The question was at which strain along [0001] under uniaxial stress the volume per atom of Zn4CdS5 (R3m) reaches 20.354 Å³, within 0.010 Å³. It was answered by calculations with PBEsol in VASP 6.6.1. Only -1, 0, +1 and +2 % are available as settings for these runs.

At -1 %, the first run gave 20.179 Å³.

Because the result so far was too low and stretching a crystal usually gives it more volume, +1 % was chosen next. It gave 20.360 Å³.

With this result the target of 20.354 Å³ is reached within the tolerance, and the search was ended after two runs.

An interpolation between the runs places exactly 20.354 Å³ at about +0.93 %.